### Crystals of space group P3m1 with a chosen effective hole mass

Target: an effective hole mass of 0.23 mₑ, within 0.03 mₑ. Candidates: 11 crystals of space group P3m1. Method: SCAN in VASP, one calculation at a time.

The table lists the minimum direct gap of each candidate. The values come from earlier calculations.

```json
[
  {"candidate": "SrAlSnH", "minimum direct gap (eV)": 1.4},
  {"candidate": "AlInAsP", "minimum direct gap (eV)": 1.2},
  {"candidate": "Ga2BSbAs2", "minimum direct gap (eV)": 0.9},
  {"candidate": "InAlSb2", "minimum direct gap (eV)": 0.6},
  {"candidate": "Al2BP3", "minimum direct gap (eV)": 1.6},
  {"candidate": "AlGaInP3", "minimum direct gap (eV)": 1.5},
  {"candidate": "Pb4Te3Se", "minimum direct gap (eV)": 1.3},
  {"candidate": "Mg4Te3Se", "minimum direct gap (eV)": 2.6},
  {"candidate": "Al2BN3", "minimum direct gap (eV)": 5.0},
  {"candidate": "Ga2BP3", "minimum direct gap (eV)": 1.2},
  {"candidate": "La2YScO6", "minimum direct gap (eV)": 4.1}
]
```

For crystals of space group P3m1, a larger minimum direct gap mostly goes with a larger effective hole mass. We use this to pick the next candidate.

The first candidate is Ga2BSbAs2. Its effective hole mass comes out at 0.14 mₑ.

Too low. Next comes a crystal with a larger minimum direct gap, AlInAsP (1.2 eV). Result: 0.22 mₑ.

The result is within the tolerance. The search ends with this crystal.